In this example we search among 12 crystals of space group P3m1. The goal is a band gap of 2.483 eV, within 0.100 eV. We run G0W0@PBE calculations in VASP, one candidate after another. Keep in mind how the structures were prepared. They were relaxed earlier with PBEsol. We already know the mean atomic mass of each candidate. They are shown in the table below.

```
candidate,mean atomic mass (u)
ScGaSb2,89.55
AlGa5N6,38.30
ScB2N3,18.10
ZnBeS2,34.63
Si2Sn,58.29
MgHgSe2,95.71
MgZnCdSe3,73.17
B3BiAs2,65.21
GaIn2BN4,45.78
AlGa2Sb2As,80.81
AlGaInP3,50.74
SrGaGeH,57.75
```

We can use earlier results for crystals of space group P3m1. In these, a higher mean atomic mass usually comes with a smaller band gap. So the mean atomic mass helps us choose.

First we calculate B3BiAs2. The result is 0.729 eV.

This result is too low. So we pick a crystal with a lower mean atomic mass. We choose AlGa5N6, whose mean atomic mass is 38.30 u. It gives 3.417 eV.

By a straight line through the last two points, the target lies near 47.65 u in mean atomic mass. GaIn2BN4 (45.78 u) is nearest and gives 0.980 eV.

After three runs, the search has not found the crystal it was looking for. The search rule and the results so far both point to a mean atomic mass between 38.30 u and 45.78 u. We checked the remaining candidates against this range. None of them falls inside it. For comparison, the closest result was 3.417 eV, for AlGa5N6.